We want the mean nearest-neighbour distance of VSn2Se6 (P-3m1) to be 2.6517 Å, within 0.0004 Å. The question is which shear strain between [11-20] and [0001] gives this. Calculations with PBE+D3(BJ) in VASP answer it. Only the following settings can be computed: 0, +1.12, +2.25 and +3.38 %.

At 0 %, the first calculation gives 2.6543 Å. Since the first run sits at the end of the range and gives a value that is too high, only one direction is open. We try +1.12 %. This gives 2.6515 Å. The target of 2.6517 Å is reached within the tolerance. The search ends after two runs.